**Searching crystals of three elements for a target mean nearest-neighbour distance**

Candidates: 14 crystals of three elements. Wanted: a mean nearest-neighbour distance of 2.00 Å, tolerance 0.04 Å. The mean nearest-neighbour distance is computed candidate by candidate with SevenNet-0 in SevenNet.

The table lists the mean atomic mass of all candidates, known beforehand.

```
candidate,structure,mean atomic mass (u)
Sr3HfF10,Pmmm,45.10
Hg5TeSe4,I-4m2,144.64
LuAuSn,P6_3mc,163.55
CaMnS2,R3m,39.78
Li4FeF7,F-43m,18.05
AlIn2Sb3,Cm,103.65
ScTaO4,P2_1/c,48.32
BiAsSe,Pnma,120.96
Ag3BO3,R32,54.63
Ti4C3O,R-3m,30.44
VInO4,P2/c,38.29
Al2CoO4,spinel,25.27
Hf3CN2,P-3m1,95.92
YTaO4,P2_1/c,55.64
```

Among crystals of three elements, a higher mean atomic mass mostly goes with a larger mean nearest-neighbour distance. This is known from earlier results. The search uses it to pick candidates.

1. Li4FeF7 is calculated first. It gives 1.88 Å.
2. Too low. So the next pick has a higher mean atomic mass. VInO4, with 38.29 u, gives 1.87 Å.
3. Unexpected: VInO4 ends up further from the target. The mean atomic mass is not the whole story. The search continues. Since the result falls short of the target, the next candidate is Ag3BO3, with a higher mean atomic mass of 54.63 u. Its result is 1.74 Å.
4. The rule of thumb fails for Ag3BO3. Other factors besides the mean atomic mass matter. The search continues. Being too low, the last result points to a higher mean atomic mass. Hf3CN2, with 95.92 u, is calculated next and gives 2.27 Å.
5. The value is too high, so the search moves to a lower mean atomic mass. YTaO4 has 55.64 u, and its result is 2.01 Å.

The target was 2.00 Å. This crystal meets it. No further candidates are needed.